We look for a crystal among 11 films with (110) faces that contain selenium whose ionisation energy is 4.43 eV, to within 0.05 eV. Candidates are calculated one by one with PBEsol in VASP 6.6.1.

For each candidate, the mean nearest-neighbour distance from earlier calculations is as follows.

| candidate | crystal structure | film | mean nearest-neighbour distance (Å) |
|---|---|---|---|
| SrMgSe2(110) | P4/mmm | 14.8 Å | 2.816 |
| SnSe(110) | rock salt | 8.4 Å | 2.773 |
| Hg2SeS(110) | – | 9 Å, S at the surface | 2.525 |
| Pb2TeSe(110) | P4mm | 12.7 Å | 2.932 |
| AlCuSe2(110) | I-42d | 7.9 Å | 2.353 |
| Sn2SeS(110) | – | 8 Å, S at the surface | 2.710 |
| TlCuSe2(110) | I-42d | 6.2 Å | 2.400 |
| ZnSe(110) | zinc blende | 15.9 Å | 2.414 |
| Pb3TeSe2(110) | P2/m | 7.6 Å | 2.865 |
| Zr3Sn3Se2S10(110) | – | 8 Å, Se at the surface | 2.456 |
| SnSe2(110) | I-42d | 10.2 Å | 2.492 |

In earlier results for films with (110) faces that contain selenium, the ionisation energy was mostly lower when the mean nearest-neighbour distance was larger. The next candidate is chosen with this in mind. For the first candidate, AlCuSe2(110), the ionisation energy comes out as 5.38 eV. Since the result exceeds the target, the next choice is Sn2SeS(110), whose mean nearest-neighbour distance of 2.710 Å is larger. It yields 4.54 eV. The last two results, joined by a straight line, suggest a mean nearest-neighbour distance of about 2.757 Å. Among those left, SnSe(110) (2.773 Å) is closest. The result is 4.56 eV. SnSe(110) moves the result away from the target, against what its mean nearest-neighbour distance would suggest. The search continues with this in mind. Since the result exceeds the target, the next choice is SrMgSe2(110), whose mean nearest-neighbour distance of 2.816 Å is larger. It yields 4.44 eV. That matches the target of 4.43 eV, so this crystal is the one sought.